Which of 10 films that contain tin has a surface energy within 0.03 J/m² of 0.59 J/m²? Candidates are calculated one by one with PBEsol in the unnamed code. The mean nearest-neighbour distance of each candidate is known from earlier calculations and is listed below.

| candidate | crystal structure | film | mean nearest-neighbour distance (Å) |
|---|---|---|---|
| ZnBeGeSnP4(100) | I-4 | 5.4 Å | 2.25 |
| RuSn2(100) | I4/mcm | 6.4 Å | 2.64 |
| MnCoSn(11-20) | P6_3/mmc | 4.3 Å | 2.51 |
| Sn4As3(10-11) | R-3m | 7.0 Å | 2.74 |
| CuAuSn8(100) | C222 | 9.7 Å | 2.70 |
| AuSn4(001) | Ccce | 9.8 Å | 2.77 |
| Ni3Sn3Bi(010) | Cm | 8.2 Å | 2.56 |
| Li7Sn2(110) | Cmmm | 11.9 Å | 2.67 |
| AuSn(10-10) | NiAs type | 7.5 Å | 2.78 |
| Mg2SiSnN4(100) | I-4 | 11.8 Å | 1.87 |

The candidates are films that contain tin. For such films that contain tin, earlier results link a larger mean nearest-neighbour distance with a lower surface energy in most cases. The choice relies on this link. The first calculation, for Li7Sn2(110), yields a surface energy of 1.09 J/m². Since the value is above the target, a crystal with a larger mean nearest-neighbour distance is chosen next. This is AuSn4(001) (2.77 Å), which gives 0.58 J/m². This crystal is the one that was looked for, and the search ends here.